We ask what biaxial strain in the (001) plane brings the density of Ti2NbVN4 (Pmmm) to 6.594 g/cm³, allowing a deviation of 0.010 g/cm³. The answer is sought through calculations with r2SCAN in VASP. Only the settings -3, -2, -1 and 0 % are open to calculation, which means that the value in question has to be located within this fixed set.

We begin at -2 %, where the calculation gives 6.518 g/cm³.
It is known that stretching a crystal usually lowers its density. With the current value too low, this fixes the side on which the search must continue, and the run with -3 % returned 6.592 g/cm³.
The value is within the tolerance, so the search stops at this point.